Which of 14 crystals of space group Cmcm has a band gap of 4.296 eV, within 0.200 eV? We calculate the band gap of one candidate at a time with PBE in GPAW. We take the structures as relaxed with PBEsol and do not relax them again. The search can draw on the mean atomic mass, known for all candidates and listed below.

| candidate | mean atomic mass (u) |
|---|---|
| Co2NiSi6 | 38.34 |
| Li4ZrO4 | 20.33 |
| LaRe2SiC | 110.29 |
| RbY2CuS4 | 56.88 |
| LiTaO3 | 47.18 |
| CsY2CuS4 | 62.81 |
| KY2CuS4 | 51.09 |
| NaY2CuS4 | 49.07 |
| Li4GeO4 | 18.27 |
| PbZrO3 | 69.28 |
| AlSb | 74.37 |
| ZrGe | 81.93 |
| InSb | 118.29 |
| Na2CrO4 | 23.14 |

Among crystals of space group Cmcm, a higher mean atomic mass mostly goes with a smaller band gap, according to earlier results. The search uses this to pick its next candidate. First up is ZrGe, yielding 0.000 eV. Since the value lies below the target, we choose Li4GeO4 for its lower mean atomic mass, 18.27 u. Its result is 4.356 eV. With that, the search finds its crystal and ends.